Calculations with PBEsol (unnamed code) were run on one candidate after the other to find which of 8 crystals of space group Cm that contain arsenic has a lattice parameter c of 7.0663 Å, with a tolerance of 0.0600 Å. The mean atomic mass is already known for every candidate and is listed below.

| candidate | mean atomic mass (u) |
|---|---|
| Ga4Sb3As | 90 |
| AlIn2AsP2 | 66 |
| Ga2AsP | 61 |
| In2BAsP2 | 63 |
| In6Sb3As2P | 103 |
| Ga2SbAs | 84 |
| Ga4SbAs3 | 78 |
| GaIn2AsP2 | 73 |

For crystals of space group Cm that contain arsenic, earlier results indicate that the lattice parameter c is mostly larger where the mean atomic mass is higher. This relation was used to choose candidates. For In2BAsP2, the first candidate, the result is 5.6405 Å. Since the value falls short, a candidate with a higher mean atomic mass comes next. That is Ga4Sb3As (90 u), which gives 7.3241 Å. Joining the last two results by a straight line gives an estimated mean atomic mass of about 86 u, and Ga2SbAs, with 84 u, is the closest candidate left. Its result is 7.1866 Å. A linear estimate from the last two results places the target near a mean atomic mass of 79 u, so Ga4SbAs3, at 78 u the closest among those left, is calculated next. It yields 7.0483 Å. With 7.0483 Å, Ga4SbAs3 meets the target after four runs.